Search over share of Cl replaced by I for a target lattice parameter a in CoCl2 (single layer)

At which share of Cl replaced by I does the lattice parameter a of CoCl2 (single layer) come to 3.665 Å, within 0.020 Å? Calculations with PET-OMat-S in UPET 0.3.1 give the answer. Results can be looked up for the settings 0, 25, 50, 75 and 100 %, but not for any intermediate setting.

At 75 %, the first run gives 3.894 Å. This value is too high. With only one run we cannot tell in which direction to move, so we try 25 % next and get 3.653 Å. That is close enough to the target of 3.665 Å, and the search ends after two runs. Interpolation between the runs places an exact 3.665 Å at about 27.5 %.